Which of 11 crystals of space group R-3 that contain oxygen reaches a band gap of 5.080 eV, within 0.200 eV? We answer this with GLLB-SC in GPAW 26.7.0, calculating one candidate at a time. We take the crystal structures from relaxations carried out with r2SCAN. The following table gives the known mean atomic mass for all candidates.

```
candidate,mean atomic mass (u)
GaInO3,46.5
SnPbO3,74.8
MgSiO3,20.1
In6WO12,56.0
ZnSnO3,46.4
KTaO3,53.6
ZrTeH2O6,31.7
Ba2BiSbO6,70.1
Sr6Li2SbAsO12,42.2
BaSnO3,60.8
CaSnO3,41.4
```

In earlier results, crystals of space group R-3 that contain oxygen whose mean atomic mass is higher mostly show a band gap that is smaller. The choice of candidates relies on this.

GaInO3 comes first and gives a band gap of 3.704 eV.

Since the value is too low, we move to a lower mean atomic mass and calculate ZrTeH2O6 (31.7 u), which yields 5.205 eV.

This crystal reaches the target of 5.080 eV within the tolerance, and the search stops.